Among 12 crystals that contain hydrogen, we calculate the band gap of one candidate at a time with PBE in GPAW, looking for one within 0.20 eV of 2.40 eV. Before these calculations, the structures had been relaxed with PBEsol.

To guide the search, the mean atomic mass of each candidate is listed below:

```
candidate                  mean atomic mass (u)
NaAuH2O2 (Pm)                              42.3
MgMoH2O5 (P-1)                             22.5
NaLiH4N2 (Fdd2)                             7.7
KAuH2O2 (Pm)                               45.0
GaHO2 (Pmn2_1)                             25.7
RbNaH2O2 (Pm)                              23.7
NaMnH3 (cubic perovskite)                  16.2
TiNbH4 (R-3m)                              24.1
MgCdH3F (Amm2)                             26.5
CeY2H9 (P-3m1)                             27.3
Cs4NiPtH4 (P4/mmm)                         78.9
KPH2SO3 (Cm)                               19.0
```

Past results for crystals that contain hydrogen point the way, since a higher mean atomic mass in these crystals has mostly come with a smaller band gap.

First up is NaMnH3, and its band gap is 0.35 eV. That is too low, so the next pick has a lower mean atomic mass: NaLiH4N2, at 7.7 u. It gives 2.36 eV. So this is the crystal we set out to find, and it took two runs to get there.